Calculations with r2SCAN in VASP 6.6.1 determine the biaxial strain in the (010) plane at which the in-plane stress of RhRu (C2) comes to 5.6 GPa, within 0.6 GPa. The available settings are limited to -1, -0.5, +0.5 and +1 %.

The first run, at −1 %, gives −6.6 GPa. So far the value was too low. The next setting, +0.5 %, lies on the side indicated by the fact that more stretching needs more tensile stress. Its result was 3.1 GPa. A linear estimate points to roughly +0.89 %, so the next run is at the nearest setting, +1 %. It gives 6.0 GPa. This is within the tolerance. The search ends after three runs.

Below, each run appears in the order in which it was made.

\begin{tabular}{lr}
\hline
strain (\%) & in-plane stress (GPa) \\
\hline
-1 & -6.6 \\
0.5 & 3.1 \\
1 & 6.0 \\
\hline
\end{tabular}